Find, among 10 crystals of four elements, one with a Young's modulus of 28 GPa within 6 GPa. Each candidate is calculated in turn with SevenNet-0 in SevenNet.

Below, formation energy for each candidate, taken from earlier calculations.

```
candidate           formation energy (eV/atom)
HgSn3Te3Se (Amm2)                      -0.2870
MgZnGa4O8 (F-43m)                      -1.9882
CoNi2RuSi8 (Cm)                        -0.4239
Zn6CdHgSe8 (Cm)                        -0.6275
BaMnIrAs2 (I-4m2)                      -0.6309
SrHf2SnO6 (P4/mmm)                     -2.9337
MgZn6CdO8 (Cm)                         -1.5537
Ba2InAgO4 (P4/mmm)                     -1.8577
CaInAsO (P6_3mc)                       -1.4101
Na2Li2I2O (I4/mmm)                     -1.4083
```

Earlier results for crystals of four elements show that a higher formation energy mostly goes with a lower Young's modulus. This guides the choice.

1. Calculating CoNi2RuSi8 first yields a Young's modulus of 38 GPa.
2. Too high, so the next pick has a higher formation energy: HgSn3Te3Se, -0.2870 eV/atom, giving 32 GPa.

This is the crystal sought, found after two runs.